Using vdW-DF-cx in VASP, we calculate the ionisation energy of 8 films with (001) faces one by one until a value of 5.2 eV, within 0.1 eV, is found. Prior to these calculations, the structures were relaxed with PBE.

The band gap of each candidate is known from earlier calculations and is listed below.

| candidate | crystal structure | film | band gap (eV) |
|---|---|---|---|
| Si3Ge(001) | C2/m | 6.7 Å, H-capped | 1.631 |
| Cs2CdF4(001) | I4/mmm | 7.4 Å | 3.642 |
| SiO2(001) | P4_12_12 | 7.1 Å | 3.497 |
| AlPO4(001) | P2_1 | 13.5 Å | 4.485 |
| YNbO4(001) | P2/c | 10.6 Å | 3.427 |
| PtSiS(001) | P2_13 | 5.8 Å | 0.898 |
| CsGaS2(001) | C2/c | 11.0 Å | 2.562 |
| HfO2(001) | rutile | 19.4 Å | 3.415 |

Among films with (001) faces, a larger band gap mostly goes with a higher ionisation energy, according to earlier results. The search uses this trend.

For HfO2(001), the first candidate, the ionisation energy comes out as 5.8 eV. This is above the target, so a crystal with a smaller band gap is next: Si3Ge(001), with 1.631 eV. It gives 5.2 eV. This crystal is therefore the one sought, found after two runs.